A sequence of runs with optB88-vdW in CP2K is carried out to identify the strain along [001] under uniaxial stress at which the transverse strain of W2MoSi5Ge (Cm) equals -0.29 % within 0.06 %. The settings considered here are restricted to -3, -1.5, +1.5 and +3 %.

The search is begun at -3 %, where 0.62 % is found. It is known that a crystal that is stretched in one direction usually shrinks across it. With the current value too high, the calculation was therefore repeated at +1.5 %, which yielded -0.28 %. This lies within the tolerance, and the search was concluded after two runs.